Question: which of 14 crystals of space group R-3m has a minimum direct gap of 4.12 eV, within 0.20 eV? Minimum direct gap was calculated one candidate at a time with rev-vdW-DF2 in CP2K. Known beforehand for each candidate is its mean atomic mass:

```json
[
  {"candidate": "K4HgP2", "mean atomic mass (u)": 59.8},
  {"candidate": "Bi2Te2S", "mean atomic mass (u)": 141.0},
  {"candidate": "CdCl2", "mean atomic mass (u)": 61.1},
  {"candidate": "CdBr2", "mean atomic mass (u)": 90.7},
  {"candidate": "BaPb2C2O6F2", "mean atomic mass (u)": 54.6},
  {"candidate": "RbLuO2", "mean atomic mass (u)": 73.1},
  {"candidate": "Pb5Te2Se3", "mean atomic mass (u)": 152.8},
  {"candidate": "Li4NCl", "mean atomic mass (u)": 12.9},
  {"candidate": "ZnCl2", "mean atomic mass (u)": 45.4},
  {"candidate": "Sb2S3", "mean atomic mass (u)": 67.9},
  {"candidate": "CdCN2", "mean atomic mass (u)": 38.1},
  {"candidate": "Bi2TeSe2", "mean atomic mass (u)": 140.7},
  {"candidate": "Bi2Se3", "mean atomic mass (u)": 131.0},
  {"candidate": "PbBi2Se4", "mean atomic mass (u)": 134.4}
]
```

Previous results for crystals of space group R-3m say that a higher mean atomic mass mostly means a smaller minimum direct gap, at least within this group. The search relies on that.

CdBr2 first: 2.65 eV. Below target, so the next candidate has a lower mean atomic mass: ZnCl2 at 45.4 u. It gives 4.10 eV. The answer is ZnCl2, with 4.10 eV against a target of 4.12 eV, after two runs.